For Pb2SeS (single layer), the strain along the line at right angles to a shortest lattice vector under uniaxial stress is to be found at which the minimum direct gap comes to 1.80 eV, with a tolerance of 0.01 eV. The runs are done with r2SCAN in the unnamed code. Runs may be carried out at -2, -1, 0, +1 and +2 %, and at no other settings.

A first run at 0 % gives 1.88 eV. The result is too high, and the direction cannot be told from a single run. At −1 %, 1.84 eV is then found. The last two runs are joined by a straight line, which meets the target at about −2.0 %. The nearest setting, −2 %, gives 1.80 eV. Since the tolerance is satisfied, the search stops at this point, after three runs.